**Adjustment of share of Ga replaced by In to reach the required maximum gap near the Fermi level of AgGaS2 (I-42d)**

For AgGaS2 (I-42d), the share of Ga replaced by In was sought at which the maximum gap near the Fermi level equalled 1.179 eV to within 0.010 eV. All runs used PBEsol in SIESTA. The geometries used were taken from prior relaxations with HSE06. Runs were restricted to 0, 6.25, 10 and 25 %.

A first calculation at 25 % returned 0.981 eV.

The search started from an end setting, where the value was found to be too low. This left settings on one side only. 6.25 % followed and yielded 1.123 eV.

The step had not gone far enough. Going on to 0 % gave 1.175 eV.

That value lay within the tolerance, and the search was closed.